Searching among crystals that contain ruthenium for a chosen elastic constant C13

The question here is which of 9 crystals that contain ruthenium has an elastic constant C13 of 84 GPa, to within 4 GPa. I calculated the elastic constant C13 of the candidates one after another with PET-MAD-S 1.6, using UPET 0.3.1.

From earlier calculations, I compiled the volume per atom of all candidates, as listed below.

| candidate | structure | volume per atom (Å³) |
|---|---|---|
| Ti2RuMo | P4/mmm | 15.2 |
| RuWC2 | P3m1 | 12.3 |
| LuRuB | P-62m | 14.0 |
| ZrVRu | P-62m | 16.8 |
| Sc3Ru2 | P6_3/m | 19.8 |
| TaRuCN | P4/mmm | 10.4 |
| NbRuGe | P-6m2 | 15.4 |
| LaGaRu | P4/nmm | 23.0 |
| Ta2NbRu3 | P4/mmm | 15.9 |

Among crystals that contain ruthenium, a larger volume per atom has in earlier calculations mostly gone together with a lower elastic constant C13, and I relied on this to choose the next candidate.

My first calculation was for Ta2NbRu3, giving 164 GPa. The result lies above the target, which calls for a larger volume per atom. I took Sc3Ru2, at 19.8 Å³, and its calculation gave 78 GPa. With the result too low, I selected ZrVRu, which has a smaller volume per atom of 16.8 Å³. It yielded 130 GPa. After three runs, the search ends without a match. The results so far, together with the rule that guided the search, place the wanted crystal at a volume per atom between 16.8 Å³ and 19.8 Å³, yet none of the untried candidates falls in that interval. The closest value I obtained was 78 GPa, for Sc3Ru2.